### Looking through crystals that contain tin for the right band gap

My goal was to find, among 12 crystals that contain tin, one whose band gap comes to 3.985 eV within 0.200 eV. I ran HSE06 calculations in VASP for one candidate at a time. The structures themselves come from an earlier relaxation with PBEsol.

These are the candidates, each with its known mean atomic mass:

| candidate | mean atomic mass (u) |
|---|---|
| Si3Ge4Sn (Amm2) | 61.7 |
| ZrSnPb2O6 (Amm2) | 72.0 |
| TiSn3O8 (R-3) | 44.3 |
| HfRuSn2O6 (P4/mmm) | 61.3 |
| ScAuSn (half-Heusler) | 120.2 |
| Mg8Ge3Sn (Pm-3m) | 44.3 |
| Si2GeSnO8 (C2) | 31.3 |
| TiSnO4 (C2) | 38.4 |
| CdSnTeSe (P4mm) | 109.4 |
| CdCu2SnS4 (I-42m) | 60.8 |
| Sn3Te2Se (P-3m1) | 115.1 |
| Ca6GeSnO2 (Fm-3m) | 46.4 |

The choice was guided by earlier results on crystals that contain tin: those with a higher mean atomic mass mostly have a smaller band gap.

The first crystal I calculated was CdCu2SnS4, which gave 1.055 eV.

That was too low. I tried Si2GeSnO8 next, with a mean atomic mass of 31.3 u, which is lower, and found 5.297 eV.

A straight line through the last two results puts the target at a mean atomic mass of about 40.4 u. Of the crystals left, TiSnO4 comes nearest (38.4 u), and it gave 3.906 eV.

So this one fits, and I did not need to look further.